## Steering the volume per atom of Fe4O3F5 (Amm2) with the strain along [010] under uniaxial stress

At what strain along [010] under uniaxial stress does the volume per atom of Fe4O3F5 (Amm2) reach 11.36 Å³, within 0.01 Å³? Calculations with PBE in Quantum ESPRESSO answer the question. The calculations could be run only at -2.25, -1.5, -0.75 and 0 %.

At 0 %, the first calculation yields 11.41 Å³.

The result is too high. Basic physics says that stretching a crystal usually gives it more volume. This makes -1.5 % the sensible next setting. It returns 11.32 Å³.

A linear estimate from the last two runs puts the target near -0.83 %. We run at -0.75 %, the nearest setting. The result is 11.36 Å³.

The value falls within the tolerance. With three runs, the search is complete.